The question addressed here is which of 12 crystals that contain sodium has an effective hole mass of 1.7 mₑ, within 0.1 mₑ. The effective hole mass is calculated with PBE in VASP 6.6.1, one candidate at a time. The table below gives, for each candidate, the minimum direct gap from earlier calculations.

| candidate | structure | minimum direct gap (eV) |
|---|---|---|
| Na2CdAu4S4 | Ibam | 1.898 |
| Na2TaAsO6 | R-3 | 2.474 |
| Na3YMgSe4 | P-43m | 2.295 |
| NaAu3Se2 | P-3m1 | 1.226 |
| NaAuTe4 | P2/c | 0.805 |
| CsNaCl2 | R-3m | 4.595 |
| NaLiSiH6 | F-43m | 1.911 |
| NaAg3Cl4 | P-43m | 1.855 |
| NaTlI2 | P4/mmm | 2.488 |
| RbNaBi2O4 | C2 | 2.148 |
| Na2GeO3 | Cmc2_1 | 3.111 |
| NaLiTa2O4 | P-3m1 | 1.646 |

Earlier results for crystals that contain sodium show that those with a larger minimum direct gap mostly have a larger effective hole mass. This guides the choice of candidates. Starting with NaLiSiH6, the calculation gives an effective hole mass of 0.7 mₑ. The result lies below the target. Moving to a larger minimum direct gap, the next candidate is Na2GeO3, at 3.111 eV, and it gives 3.4 mₑ. A straight line through the last two results puts the target at a minimum direct gap of about 2.355 eV. Of the remaining candidates, Na3YMgSe4 comes nearest (2.295 eV), and it gives 1.3 mₑ. A straight line through the last two results puts the target at a minimum direct gap of about 2.450 eV. Of those left, Na2TaAsO6 comes nearest (2.474 eV), and it gives 2.2 mₑ. The search ends here without a match. Taken together with the guiding rule, the results so far place the minimum direct gap of the wanted crystal between 2.295 eV and 2.474 eV, yet none of the untried candidates falls in this interval. The closest result, obtained after four runs, was that of Na3YMgSe4, at 1.3 mₑ.